### Locating a crystal with a set defect formation energy among aluminium vacancies

The defect formation energy of 11 aluminium vacancies is calculated one candidate at a time, with r2SCAN in VASP 6.6.1, until one reaches 13.18 eV within 0.40 eV. Earlier calculations provide the maximum shift of a host atom listed below for each candidate.

| candidate | crystal structure | defect | max. shift of a host atom (Å) |
|---|---|---|---|
| GaAl3N4 | P3m1 | Al vacancy (site 3 of 3), cell of 31 atoms | 0.27 |
| Ti4AlAsC2 | P-6m2 | Al vacancy, cell of 31 atoms | 0.07 |
| Al2CO | P-6m2 | Al vacancy (next to 3 C and 2 O), cell of 31 atoms | 0.19 |
| ScAl2N3 | Immm | Al vacancy, cell of 29 atoms | 0.20 |
| Al2Pd3 | I4/mmm | Al vacancy, cell of 24 atoms | 0.07 |
| Mg3Al2O6 | R3m | Al vacancy (6-fold site), cell of 43 atoms | 0.30 |
| AlInS3 | R3c | Al vacancy, cell of 29 atoms | 0.24 |
| AlGaInAs3 | Imm2 | Al vacancy, cell of 29 atoms | 0.25 |
| HfAl | P4/mmm | Al vacancy, cell of 31 atoms | 0.06 |
| AlRe2B2 | Cmmm | Al vacancy, cell of 24 atoms | 0.10 |
| ScAl2InO6 | R3 | Al vacancy (site 2 of 2), cell of 39 atoms | 0.41 |

The choice is guided by earlier results for aluminium vacancies: a larger maximum shift of a host atom usually comes with a higher defect formation energy. The first candidate is the Al vacancy in GaAl3N4, with a defect formation energy of 9.22 eV. The result lies below the target, so the Al vacancy in ScAl2InO6 is tried next, as its maximum shift of a host atom is larger (0.41 Å). It gives 13.01 eV. The result is within the tolerance. This crystal is the one sought, found after two runs.